Among 13 crystals that contain nitrogen, we looked for one with a minimum direct gap of 4.543 eV, allowing 0.100 eV, and evaluated the candidates one by one with AM05 in SIESTA 5.4.2. Each structure was first relaxed with PBEsol, and these calculations started from the result.

The table gives the known mean atomic mass of every candidate.

```
candidate,mean atomic mass (u)
Si3N4 (P31c),20
Sc2InN3 (I4/mmm),41
Si3Ge3N8 (R3),30
GeSn2N4 (P2_1/m),52
Si5GeN8 (Pm),23
ScInN2 (P3m1),47
YScAlN3 (Imm2),34
SiGe3Sn2N8 (C2/m),43
GaAl3N4 (C2/m),26
Si3Pb3N8 (R3),58
YAl2GaN4 (Cm),34
Hf2GeN4 (P2_1/m),69
GaAlN2 (P3m1),31
```

The choice is guided by earlier results for crystals that contain nitrogen, in which a higher mean atomic mass mostly came with a smaller minimum direct gap.

Starting with SiGe3Sn2N8, we obtain 0.905 eV. Since the result is too low, we chose Si3N4, whose mean atomic mass is lower at 20 u, and obtained 4.565 eV. The result falls within the tolerance, so this is the crystal the search was looking for.